## Finding the biaxial strain in the (0001) plane that gives GaPO4 (P3_121) a chosen band gap

The aim here is a band gap of 4.93 eV for GaPO4 (P3_121), to within 0.01 eV, by adjusting the biaxial strain in the (0001) plane. Each trial is a calculation with PBE in GPAW 26.7.0. The atomic positions and cell shapes come from an earlier relaxation with LDA, a different method from the one used for the values themselves. The calculations can only be carried out at a fixed set of settings, namely 0, +1.2, +2.4 and +3.6 %.

A first calculation at +1.2 % yields 4.88 eV. Since the result lies below the target and one run says nothing about the trend, a second run follows at +2.4 %. The result is 4.83 eV. If the result changed in a straight line, the target would lie at about 0.0 %. The run at 0 %, the nearest available setting, gives 4.93 eV. The target of 4.93 eV has now been reached closely enough, and the search finishes after three runs.